At which pressure does the change in volume per atom of RbGaCuAs2 (P-4m2) come to −4.68 %, within 0.50 %? Runs with LDA in GPAW were made to find out. Only the settings 2, 4, 6 and 8 GPa were available for the runs.

The run at 8 GPa came first and gave −13.44 %. With the first run already at the end of the available settings and its result too low, only one side was left to search. The run at 6 GPa followed and gave −10.91 %. A linear estimate from the last two runs put the target at about 1.1 GPa. The run was made at 2 GPa, the nearest available, and gave −4.44 %. The result fell within the tolerance, and no further runs were needed.